Among 10 crystals of four elements, a crystal with a formation energy of -2.018 eV/atom, within 0.070 eV/atom, was sought. Candidates were calculated one after another using PBEsol in VASP 6.6.1.

Earlier calculations had already given mean nearest-neighbour distance for every candidate. These values are listed below.

| candidate | structure | mean nearest-neighbour distance (Å) |
|---|---|---|
| ZrMoCN | P3m1 | 2.21 |
| Fe2CoNiB2 | Cm | 2.09 |
| Li2NiSiO4 | Fmm2 | 1.76 |
| LiCu4Bi2P | P4/mmm | 2.46 |
| LiAlSn2O6 | R3 | 1.97 |
| TiCuPtW | P4mm | 2.61 |
| BeCd2Te2S | I-4m2 | 2.51 |
| Hf8Al4CN3 | P-3m1 | 2.40 |
| Zr2HfVN2 | Amm2 | 2.12 |
| Co2NiRuSi8 | P2/m | 2.31 |

Earlier results for crystals of four elements showed that those with a larger mean nearest-neighbour distance mostly had a higher formation energy. This guided the choice of candidates.

1. The first calculation, for Zr2HfVN2, gave -1.261 eV/atom.
2. Being too high, the value called for a crystal with a smaller mean nearest-neighbour distance. Li2NiSiO4, at 1.76 Å, was chosen and gave -2.052 eV/atom.

This crystal was within the tolerance of the target, and the search ended after two runs.